### Locating a crystal with a specified mean nearest-neighbour distance among crystals that contain aluminium

Calculations with SevenNet-l3i5 in SevenNet 0.13.0 were made, one candidate at a time, to find which of 15 crystals that contain aluminium reached a mean nearest-neighbour distance of 2.5376 Å, within 0.0300 Å.

Each candidate's mean atomic mass was available in advance and is shown in the table below.

| candidate | mean atomic mass (u) |
|---|---|
| Al6CoCu2Ag (P3m1) | 46 |
| ScAl2GaO6 (R32) | 26 |
| Al2InN3 (P6_3mc) | 35 |
| Cr2AlB2 (Cmmm) | 31 |
| AlGaO3 (R-3) | 29 |
| Mg5Zn2Al (Amm2) | 35 |
| Al5Sb4As (R3m) | 70 |
| Al3As2P (P3m1) | 44 |
| Sc4AlGaN6 (Cm) | 30 |
| AlGaI6O18 (P3) | 44 |
| BaHfAl2O6 (P4/mmm) | 47 |
| AlGa3O6 (R32) | 33 |
| Ti3Al2Mo3C4 (P-3m1) | 44 |
| AlGaIn3P5 (Cm) | 60 |
| Sc2AlGa2N5 (I-4m2) | 33 |

Among crystals that contain aluminium, earlier results had shown that a higher mean atomic mass was mostly accompanied by a larger mean nearest-neighbour distance. I used this to choose the next candidate.

The search began with ScAl2GaO6, which gave 1.9316 Å. The result was too low. A candidate with a higher mean atomic mass was therefore chosen, AlGaIn3P5 at 60 u, and it gave 2.4404 Å. A linear estimate from the last two results put the target near a mean atomic mass of 66 u. The closest remaining candidate was Al5Sb4As (70 u), which gave 2.6372 Å. The closest value obtained was 2.4404 Å, for AlGaIn3P5. The results up to that point, read together with the rule used to choose candidates, indicated that the wanted crystal would have a mean atomic mass between 60 u and 70 u. Because no remaining candidate had a mean atomic mass within that range, the search was concluded after three runs without a match.